The uniaxial stress of TiWO5 (Pmm2) depends on the strain along [010] under uniaxial stress. Using r2SCAN in VASP 6.6.1, we search for the setting that brings it to 3.40 GPa, within 0.40 GPa. The setup permits calculations at -1.6, -0.8, +0.8 and +1.6 %, and no other values can be chosen.

The run at +0.8 % serves as a starting point and gives 1.81 GPa.

The value obtained so far is too low. Since more stretching needs more tensile stress, the next run uses +1.6 %, which gives 3.59 GPa.

The result falls within the tolerance, and the search stops after two runs.